Locating the pressure at which LaInSb (I4_1md) reaches the wanted density

We look for the pressure that gives LaInSb (I4_1md) a density of 6.797 g/cm³, to within 0.020 g/cm³, using SevenNet-l3i5 in SevenNet 0.13.0. The only settings we can calculate are 0, 0.5, 1, 1.5 and 2 GPa.

First run at 0 GPa: 6.473 g/cm³. The value so far is too low. Since pressure raises the density, the next run moves to 0.5 GPa, which gives 6.606 g/cm³. We fit a straight line to the last two runs, which hits the target near 1.22 GPa. The run at 1 GPa, closest to that, gives 6.710 g/cm³. A straight line through the last two runs reaches the target at about 1.42 GPa. The nearest available setting is 1.5 GPa, and it gives 6.804 g/cm³. This meets the target of 6.797 g/cm³, so no further runs are needed.